A search of crystals that contain palladium for a given bulk modulus

Exercise: which of 12 crystals that contain palladium has a bulk modulus of 196.12 GPa, within 2.00 GPa? The bulk modulus is calculated one candidate at a time with SevenNet-l3i5 in SevenNet. The formation energy of each candidate is known from earlier calculations and is listed below.

```
candidate           formation energy (eV/atom)
Ni7PdPtRu3 (Pmmm)                        0.115
NiPdGe (P6_3/mmc)                       -0.379
VFeNi3Pd3 (P-4m2)                       -0.098
Ni3Pd2PtSi2 (Pm)                        -0.510
NiCu2PdSn4 (P-3m1)                      -0.208
NiPd2Pt2Ge (Pmmm)                       -0.120
Ni2Pd (P-6m2)                            0.070
AlGaCoPd (P4mm)                         -0.600
NiPd (Pmmn)                              0.050
Co2Ni2Cu3Pd (Pmm2)                       0.015
NiPd2PtSi4 (Pm)                         -0.549
MnFe2Ni7Pd2 (Pmm2)                      -0.059
```

Earlier results for crystals that contain palladium show that those with a higher formation energy mostly have a higher bulk modulus. This guides the choice of the next candidate.

The first candidate is NiPd2Pt2Ge. Its bulk modulus comes out as 158.77 GPa. The result falls short of the target. We therefore choose Ni7PdPtRu3, whose formation energy is higher (0.115 eV/atom), and obtain 232.30 GPa. Linear estimate from the last two points: a formation energy of about -0.001 eV/atom. The closest remaining candidate is Co2Ni2Cu3Pd, at 0.015 eV/atom, which gives 196.74 GPa. The result meets the target of 196.12 GPa, so this is the crystal that was looked for.